Among 13 films with (001) faces that contain sulfur, we look for one whose maximum atomic spin moment is 3.1 μB, to within 0.3 μB. Each candidate is calculated separately with PBEsol, using VASP. The following table gives the mean nearest-neighbour distance for each candidate, as obtained in earlier calculations.

```json
[
  {"candidate": "Mn3Fe2S5(001)", "crystal structure": "–", "film": "12 Å, Fe at the surface", "mean nearest-neighbour distance (Å)": 2.36},
  {"candidate": "Sr2EuS3(001)", "crystal structure": "–", "film": "9 Å, Sr at the surface", "mean nearest-neighbour distance (Å)": 2.86},
  {"candidate": "Cr5S4O6(001)", "crystal structure": "–", "film": "7 Å, S at the surface", "mean nearest-neighbour distance (Å)": 1.88},
  {"candidate": "V4GaS8(001)", "crystal structure": "F-43m", "film": "4.8 Å", "mean nearest-neighbour distance (Å)": 2.27},
  {"candidate": "Mn3Cd2S5(001)", "crystal structure": "–", "film": "12 Å, Cd at the surface", "mean nearest-neighbour distance (Å)": 2.46},
  {"candidate": "MnS2(001)", "crystal structure": "Pa-3", "film": "5.4 Å", "mean nearest-neighbour distance (Å)": 2.21},
  {"candidate": "CoS2(001)", "crystal structure": "Pa-3", "film": "10.8 Å", "mean nearest-neighbour distance (Å)": 2.17},
  {"candidate": "EuS(001)", "crystal structure": "rock salt", "film": "8.6 Å", "mean nearest-neighbour distance (Å)": 2.82},
  {"candidate": "GaMo4S8(001)", "crystal structure": "F-43m", "film": "4.8 Å", "mean nearest-neighbour distance (Å)": 2.30},
  {"candidate": "MgMnS2(001)", "crystal structure": "–", "film": "10 Å, Mn at the surface", "mean nearest-neighbour distance (Å)": 2.50},
  {"candidate": "Mn3Ni2S5(001)", "crystal structure": "–", "film": "12 Å, Ni at the surface", "mean nearest-neighbour distance (Å)": 2.27},
  {"candidate": "Ce2TeS(001)", "crystal structure": "–", "film": "12 Å, S at the surface", "mean nearest-neighbour distance (Å)": 2.92},
  {"candidate": "MnS(001)", "crystal structure": "rock salt", "film": "14.9 Å", "mean nearest-neighbour distance (Å)": 2.45}
]
```

The choice is guided by what earlier results show for films with (001) faces that contain sulfur. Within this group, a larger mean nearest-neighbour distance mostly comes with a larger maximum atomic spin moment.

Our starting candidate is MgMnS2(001). Its maximum atomic spin moment turns out to be 4.3 μB. Since the value is too high, the next candidate should have a smaller mean nearest-neighbour distance. We take Mn3Fe2S5(001), with 2.36 Å, which gives 3.7 μB. The last two results give a linear estimate. The target should lie at a mean nearest-neighbour distance of about 2.22 Å. Among those left, MnS2(001) is closest at 2.21 Å. It yields 2.9 μB. The result lies within the tolerance, which makes this the crystal sought. No further candidates need to be checked.